The aim is to find the biaxial strain in the (010) plane that brings the volume per atom of Nb6C5 (C2/m) to 12.68 Å³, within 0.04 Å³. Each run is a PET-OMat-S calculation in UPET 0.3.1. For reference, the available settings are 0, +1.5, +3 and +4.5 %, and no others.

Starting at 0 %, the calculation gives 12.43 Å³.

The value so far is too low. Since stretching a crystal usually gives it more volume, the next run moves to +3 %, which gives 12.95 Å³.

From the last two runs, a linear estimate gives roughly +1.4 %. The next run is at +1.5 %, the nearest available setting, with a result of 12.68 Å³.

With this, the target of 12.68 Å³ is reached within the tolerance, and no further runs are needed.